This search aims to find which of 13 silicon-doped crystals reaches a substitution energy of 0.92 eV, to within 0.08 eV. The calculations use SevenNet-l3i5 in SevenNet 0.13.0, one crystal after another. Previous calculations supply the starting point here, namely the change in volume per atom of each candidate:

| candidate | crystal structure | defect | change in volume (%) |
|---|---|---|---|
| Cs2AgBiCl6 | Fm-3m | Si-doped, cell of 40 atoms | -2.7 |
| TiAl2 | I4_1/amd | Si-doped, cell of 24 atoms | -1.0 |
| Ge | P6_3/mmc | Si-doped, cell of 36 atoms | -0.5 |
| Al5GaN6 | R3 | Si-doped, cell of 48 atoms | -0.4 |
| ScGa2N3 | P6_3mc | Si-doped, cell of 48 atoms | 2.3 |
| ScAl2 | cubic Laves | Si-doped, cell of 24 atoms | -1.3 |
| Al2Ga3As5 | R3m | Si-doped, cell of 30 atoms | -0.4 |
| NiPdGe | P4/nmm | Si-doped, cell of 24 atoms | -1.0 |
| Al3B2As3P2 | R3m | Si-doped, cell of 30 atoms | 0.1 |
| Al2Ga4SbAs5 | P3m1 | Si-doped, cell of 36 atoms | 0.2 |
| Li2PtSb | F-43m | Si-doped, cell of 32 atoms | -2.8 |
| B3BiSbAs | P3m1 | Si-doped, cell of 24 atoms | -0.4 |
| TiAl6Mo | P4/mmm | Si-doped, cell of 32 atoms | -0.8 |

Among silicon-doped crystals, the change in volume per atom and the substitution energy tend to rise together in earlier results, so a larger change in volume per atom points to a higher substitution energy. This helps decide where to look.

For Si-doped ScAl2, the first crystal tried, the result is -0.16 eV. The value lies below the target. A larger change in volume per atom is needed, and Si-doped Al3B2As3P2, with 0.1 %, gives 1.79 eV. On a linear estimate from the last two results, the target lies at a change in volume per atom near -0.5 %. Si-doped Ge, with -0.5 %, is the closest of the remaining crystals and gives 0.03 eV. The result falls short, which calls for a crystal with a larger change in volume per atom. The choice falls on Si-doped Al2Ga3As5, at -0.4 %, and the calculation gives 0.85 eV. This is within the tolerance of the target value, so this crystal is the answer.